# Finding a crystal with a chosen band gap among crystals of space group Pm that contain selenium

Which of 8 crystals of space group Pm that contain selenium has a band gap of 0.303 eV, within 0.040 eV? To answer this, candidates are calculated one after another with PBE in CP2K. The calculations used crystal structures that had been relaxed beforehand with r2SCAN. Each candidate's mean atomic mass is known in advance and is given in the following table.

| candidate | mean atomic mass (u) |
|---|---|
| Mg3Zn5Se8 | 64.47 |
| Sn4Te2SeS | 105.13 |
| Pb4Te2SeS | 149.38 |
| Ge6Sn2TeSe7 | 84.60 |
| MgHg3Se4 | 117.74 |
| Zr3TiSe2O6 | 47.96 |
| Cd4Te2SeS | 101.98 |
| Mg3Zn2Cd3Se8 | 73.29 |

Among crystals of space group Pm that contain selenium, a higher mean atomic mass has mostly come with a smaller band gap in earlier results. The search used this to decide which candidate to try. We start with Zr3TiSe2O6, which gives a band gap of 1.008 eV. Because this is too high, we move to a higher mean atomic mass and calculate Ge6Sn2TeSe7, whose mean atomic mass is 84.60 u. This gives 0.300 eV. The search stopped here, since this crystal gives the required value within the tolerance.